## Locating a chosen refractive index within crystals that contain fluorine

This section describes how I searched 13 crystals that contain fluorine for a refractive index of 3.141 (within 0.030), computing the refractive index for each candidate in turn with PBE+D3(BJ) in VASP. From earlier calculations, I have the following values of minimum direct gap for the candidates.

```
candidate  structure  minimum direct gap (eV)
SbOF            Pnma                      3.5
SbOF          P2_1/c                      3.0
SbOF          Pna2_1                      3.7
TiSnF8          Cmmm                      3.6
TaF5            I4/m                      5.0
GeF4          I4/mmm                      4.0
CsF        CsCl type                      6.1
AlOF            Pmmn                      5.6
AgAsNF           R3m                      1.4
PbF4          I4/mmm                      2.1
LiAsNF           R3m                      2.4
BeBrF           Ima2                      5.5
NaAsNF           R3m                      2.1
```

In earlier results for crystals that contain fluorine, the ones whose minimum direct gap is larger mostly have a refractive index that is lower. This trend, which I apply only within crystals that contain fluorine, guided the choice.

The first candidate is AlOF, whose refractive index comes out as 1.571.

Since the result falls short of the target, the next candidate has a smaller minimum direct gap. I took AgAsNF (1.4 eV) and obtained 3.128.

This crystal is therefore the one I was looking for.